## Candidates among crystals that contain germanium with a prescribed effective electron mass

Among 11 crystals that contain germanium, one with an effective electron mass of 0.25 mₑ, within 0.02 mₑ, was searched for by calculating candidates one by one with PBEsol in VASP. Prior to these calculations, all structures were relaxed with PBE.

Values of the band gap from earlier calculations are available for all candidates and are collected in the table below.

\begin{tabular}{lr}
\hline
candidate & band gap (eV) \\
\hline
Ge5SnN8 (I-4) & 0.997 \\
HfGeSn2O8 (Imm2) & 1.376 \\
ZrTi2GeO8 (Imm2) & 1.397 \\
MgZnGe2O6 (R3) & 2.640 \\
Zn2GeSnN4 (Pc) & 0.737 \\
InCuGeS4 (I-4) & 1.054 \\
SiGe3N4O2 (P1) & 3.033 \\
CdGeN2 (P2\_1/c) & 0.627 \\
Cs2RbGe3I9 (P-3m1) & 0.575 \\
Na4SiGeO6 (Cm) & 3.179 \\
Si3Ge2O10 (C2) & 4.393 \\
\hline
\end{tabular}

The choice of the next candidate was based on earlier results for crystals that contain germanium, in which a larger band gap mostly accompanies a larger effective electron mass.

We began with Cs2RbGe3I9, whose effective electron mass comes out as 0.10 mₑ. Being too low, the value calls for a larger band gap. For HfGeSn2O8, with 1.376 eV, the result is 0.24 mₑ. Accordingly, this is the crystal being sought, found after two runs.